The question is which biaxial strain in the (0001) plane brings the volume per atom of HfCu2P2 (P-3m1) to 14.64 Å³, within 0.01 Å³. Runs with TM in VASP 6.6.1 are used to find it. The search is restricted to -1.5, -1, -0.5 and 0 %, since runs are possible at these settings alone.

At 0 %, the result is 14.80 Å³.

The last result was too high. The correction follows from the fact that stretching a crystal usually gives it more volume. The next run was made at −1 %. This gave 14.64 Å³. The result meets the target of 14.64 Å³ within the tolerance. No further run is needed, and the search ends after two runs.